This search asks which pressure gives SbSeS (C2/m) a lattice parameter a of 15.71 Å, with a tolerance of 0.01 Å. The answer comes from a series of calculations with revPBE+D3(BJ) in CP2K. Only 0, 0.5, 1 and 1.5 GPa are available as settings for the runs, and any answer must be chosen from among them.

We begin with a first run at 0 GPa, which gives 15.80 Å.

Since the result so far is too high and since pressure usually shortens the lattice parameters, the sensible next step is 0.5 GPa. Running it gives 15.77 Å.

A straight line through the last two runs reaches the target at about 1.50 GPa. The nearest setting available is 1.5 GPa, and it gives 15.71 Å.

The result lies within the tolerance, which means the search is finished. Reaching 15.71 Å took three runs.